The band gap of crystals that contain fluorine: a search for a wanted value

Using VASP 6.6.1 with DSH, we calculate the band gap of 12 crystals that contain fluorine one at a time, until one reaches 7.975 eV within 0.200 eV. The crystal structures used here had been relaxed beforehand with HSE06.

Below, the candidates are listed with their mean atomic mass, which we know beforehand.

```json
[
  {"candidate": "CaHF", "structure": "half-Heusler", "mean atomic mass (u)": 20.0},
  {"candidate": "Sr2Cu2SeOF2", "structure": "P4mm", "mean atomic mass (u)": 54.4},
  {"candidate": "NbTlF8", "structure": "Amm2", "mean atomic mass (u)": 44.9},
  {"candidate": "CaHF", "structure": "P-43m", "mean atomic mass (u)": 20.0},
  {"candidate": "InSbF6", "structure": "R-3", "mean atomic mass (u)": 43.8},
  {"candidate": "BaSnF6", "structure": "R-3m", "mean atomic mass (u)": 46.3},
  {"candidate": "TaTlF8", "structure": "Amm2", "mean atomic mass (u)": 53.7},
  {"candidate": "Sr2Cu2SeSF2", "structure": "P4mm", "mean atomic mass (u)": 56.4},
  {"candidate": "Sr4Cu4Se2SOF4", "structure": "I4mm", "mean atomic mass (u)": 55.4},
  {"candidate": "TlSbF8", "structure": "Amm2", "mean atomic mass (u)": 47.8},
  {"candidate": "InAsF6", "structure": "R-3", "mean atomic mass (u)": 38.0},
  {"candidate": "CaHF", "structure": "P4/nmm", "mean atomic mass (u)": 20.0}
]
```

To choose among the candidates, we use a trend seen in earlier results for crystals that contain fluorine: those with a higher mean atomic mass mostly show a smaller band gap. The first candidate is InAsF6, and its band gap comes out as 7.085 eV. Since the value is too low, the next candidate should have a lower mean atomic mass. We take CaHF (half-Heusler), with 20.0 u, which gives 8.109 eV. With this, the target of 7.975 eV is met, and the search among the crystals ends.